Which of 11 crystals of space group P2 that contain silicon has a density of 6.84 g/cm³, within 0.10 g/cm³? I worked through them one at a time with PET-OMat-S calculations in UPET. I started from the mean atomic mass, which is known for all candidates:

```
candidate      mean atomic mass (u)
ZrTiSi2Ge2                     56.8
HfMn3Fe3SiGe5                  69.4
Si4GeSn3                       67.6
HfSiO4                         45.1
HfMn3Fe3Si6                    52.3
ZrSiGeO6                       32.0
WMoSi4                         65.4
TaVSi4                         57.4
ZrTiVSi6                       39.8
Hf2TiSiO8                      46.7
TaNbVSi6                       54.8
```

I chose the next candidate using a trend from earlier results: for crystals of space group P2 that contain silicon, a higher mean atomic mass mostly means a higher density. The first run, on WMoSi4, gives 7.99 g/cm³. Since the value is too high, the next choice is TaVSi4, whose mean atomic mass is lower at 57.4 u. The result is 6.89 g/cm³. So this crystal is the answer, after two runs.